At which strain along [110] under uniaxial stress does the volume per atom of ZnS (zinc blende) reach 19.54 Å³, within 0.01 Å³? We answer this with PET-MAD-S 1.6 calculations in UPET. The settings you can choose from are -1, -0.5, 0, +0.5 and +1 %, and nothing in between can be run.

Our first run is at 0 %. The result is 19.58 Å³.

We move to -0.5 %, since the value so far is too high and stretching a crystal usually gives it more volume. This run gives 19.54 Å³. That is close enough to the target of 19.54 Å³, and we stop after two runs.